This search looks for the biaxial strain in the (010) plane at which the density of Ni3PtSi4 (Pm) equals 7.54 g/cm³ within 0.01 g/cm³. Each run is a PBE calculation in CP2K. The workflow only runs at a fixed set of settings, so I can choose among -1.2, 0, +1.2 and +2.4 % and no other values.

The run at 0 % comes first and gives 7.68 g/cm³. The value so far is too high. Since stretching a crystal usually lowers its density, I moved to +1.2 %, which gave 7.61 g/cm³. From the last two runs, a linear estimate gives roughly +2.4 %. I use +2.4 %, as close as the settings allow, and get 7.54 g/cm³. This result is close enough to the target of 7.54 g/cm³, and I end the search after three runs.